**Search over share of Ag replaced by Na for a target density in AgF (rock salt)**

At what share of Ag replaced by Na does the density of AgF (rock salt) come to 2.9 g/cm³, within 0.2 g/cm³? To answer this, we carried out PBEsol calculations with Quantum ESPRESSO 7.5. Runs could be performed only at 0, 25, 50, 75 and 100 %.

We started at 25 %, which gives 6.1 g/cm³. The value is above the target. Since one run alone cannot tell us which way to go, we tried 0 % next and obtained 7.2 g/cm³.

Fitting a straight line to the last two points gives an estimate of about 98 %. The next run is at the nearest available setting, 100 %, and gives 2.8 g/cm³. The result falls within the tolerance, which completes the search after three runs.